The aim is to identify, among 13 crystals of space group Imma, one with a band gap of 3.97 eV within 0.20 eV. The candidates are calculated one after the other with LAK in VASP. Relaxation of the crystal structures had been carried out with PBE before the present calculations were made. The following table gives the mean atomic mass of the candidates, which is available before any calculation is made.

| candidate | mean atomic mass (u) |
|---|---|
| LaAlRu | 89 |
| MgZnGeO4 | 32 |
| TiSnS4 | 49 |
| MgZnSiO4 | 26 |
| GaTlAu | 157 |
| Mg2SnO4 | 33 |
| BaSrI2F2 | 86 |
| Sn | 119 |
| Sc3GaN4 | 33 |
| LaMnCo | 84 |
| AlInO3 | 38 |
| Sn2BiSbO7 | 62 |
| HfFeNi | 98 |

The choice is guided by a trend seen in earlier results for crystals of space group Imma: among them, a higher mean atomic mass mostly goes with a smaller band gap. For the first candidate, GaTlAu, the calculation gives 0.00 eV. This result is too low, so a crystal with a lower mean atomic mass is taken next: Sn2BiSbO7, with a mean atomic mass of 62 u. It gives 2.49 eV. The value is too low. The next candidate is therefore MgZnSiO4, whose mean atomic mass is lower, at 26 u, and for which 3.96 eV is obtained. The result lies within the tolerance of the target, so this is the crystal that was looked for, and the search is concluded after three runs.